# Crystals of space group P4/mmm screened by density

Among 12 crystals of space group P4/mmm, one with a density of 15.9 g/cm³, within 0.3 g/cm³, was sought. Each candidate was calculated in turn with optB86b-vdW in VASP 6.6.1. The mean atomic mass of every candidate was already known and is listed below.

```
candidate	mean atomic mass (u)
Mn2CoPt	90.97
TiCdTeO2	63.98
TaCrC2	64.24
ZrNbN2	53.04
NiPd2Sn	97.56
SrNb2PbO6	57.66
LiCdAu6	162.65
Al2CuRu3	70.12
TiWN2	64.93
TiCrN2	31.97
TiMoN2	42.96
TiTaNbAl5	57.08
```

Candidates were chosen using a trend seen in earlier results for crystals of space group P4/mmm, where a higher mean atomic mass mostly came with a higher density. The first candidate was TiMoN2, with a density of 7.3 g/cm³. This was too low, so a crystal with a higher mean atomic mass came next: NiPd2Sn, with a mean atomic mass of 97.56 u. It gave 10.8 g/cm³. Since the value was too low, LiCdAu6 was calculated next, as its mean atomic mass of 162.65 u was higher. The result was 15.7 g/cm³. With this, the crystal matching 15.9 g/cm³ had been found, after three runs.